**What biaxial strain in the (001) plane gives ZnS (zinc blende) the in-plane stress we want?**

At which biaxial strain in the (001) plane does the in-plane stress of ZnS (zinc blende) reach -0.7 GPa, give or take 0.1 GPa? Calculations with CHGNet 0.3.0 in the chgnet package can answer that. Only -1, -0.5, +0.5 and +1 % are available as settings for the runs.

At +1 %, the first calculation comes out at 0.7 GPa. Physics gives a clear hint here, since more stretching needs more tensile stress. As the value so far is too high, the next step is +0.5 %, which yields 0.3 GPa. The value is heading toward the target but falls short, so we push on to -1 %, which gives -0.7 GPa. That does it. At -1 %, the result of -0.7 GPa meets the target of -0.7 GPa, after three runs.